Screening crystals that contain chlorine for a target volume per atom

In this protocol the volume per atom of 14 crystals that contain chlorine is calculated one crystal after the other with r2SCAN in VASP until one of them reaches 32.3 Å³ within 0.7 Å³. The following table lists the mean atomic mass of each candidate, which is already known.

| candidate | structure | mean atomic mass (u) |
|---|---|---|
| Rb2TeCl6 | Fm-3m | 56.8 |
| V2Cl | C222 | 45.8 |
| LiCl | rock salt | 21.2 |
| K2TiCl6 | Fm-3m | 37.6 |
| Cs2YAgCl6 | Fm-3m | 67.5 |
| K2SeBr3Cl3 | R3m | 55.9 |
| KCl | rock salt | 37.3 |
| Cs2HfCl6 | Fm-3m | 73.0 |
| YBiCl6 | P4/mmm | 63.8 |
| NaAgCl2 | P3m1 | 50.4 |
| CaH2CClO3 | C2/m | 17.2 |
| CsRbPdCl6 | F-43m | 59.7 |
| CsMgCl3 | R-3m | 52.7 |
| Cs3Mg3Br7Cl2 | C2/m | 73.5 |

In earlier results for crystals that contain chlorine, those with a higher mean atomic mass have mostly shown a larger volume per atom too, and the selection of candidates relies on this. The search starts with V2Cl, whose volume per atom is calculated to be 15.0 Å³. To raise the value toward the target, a crystal with a higher mean atomic mass is chosen next: Cs3Mg3Br7Cl2, at 73.5 u, which gives 31.7 Å³. Since the value falls inside the tolerance, the search ends here with this crystal as the one sought.